**Which strain along [001] under uniaxial stress gives the wanted minimum direct gap for ZrO2 (Pca2_1)**

The question was which strain along [001] under uniaxial stress brings the minimum direct gap of ZrO2 (Pca2_1) to 3.86 eV, give or take 0.01 eV. I answered it with PBE runs in VASP 6.6.1. Keep in mind that the settings are limited to 0, +0.75, +1.5 and +2.25 %.

The starting point was +0.75 %, which gave 3.94 eV. The value was too high. With one point I didn't know the direction, so I tried 0 %. That gave 3.97 eV.

From the last two runs, a linear estimate gives roughly +2.75 %. So I ran +2.25 %, the nearest setting. That gave 3.85 eV. This lies within the tolerance of the target. The search took three runs.